The question: which of 15 crystals that contain silicon has a minimum direct gap of 7.440 eV, within 0.200 eV? We calculate the minimum direct gap with HSE06@PBE in GPAW 26.7.0, one candidate at a time. The structures used here had already been relaxed with LDA.

The table below gives the mean atomic mass of each candidate, which is known beforehand.

```
candidate            mean atomic mass (u)
RuSi (P2_13)                        64.58
Hf3Si3N8 (R3)                       52.27
Zn4Si3GeP8 (P-4)                    41.64
In2Si2O7 (C2/m)                     36.16
ZrSi3O8 (Cmmm)                      25.29
Si2SnO6 (C222)                      30.10
Si5Sn (C2/m)                        43.19
SiO2 (C222_1)                       20.03
SiSn3C4 (P-43m)                     54.03
ZrSiO4 (P-4m2)                      30.55
SiGeSn2N4 (Pmc2_1)                  49.27
In2Si3O9 (P6_3/mcm)                 32.71
Ag2SiTeO6 (R3)                      46.74
HfSi4GeN8 (R3m)                     33.97
Hf2SiGeO8 (C2/m)                    48.81
```

For crystals that contain silicon, earlier results suggest a simple rule: a higher mean atomic mass mostly means a smaller minimum direct gap. We follow it here. Our first calculation, for Hf2SiGeO8, gives 3.560 eV. Since the result is below the target, we pick ZrSi3O8, with a lower mean atomic mass of 25.29 u. Result: 5.137 eV. Too low, so we move to a lower mean atomic mass and try SiO2 (20.03 u), which gives 7.543 eV. This is the crystal we were looking for, found after three runs.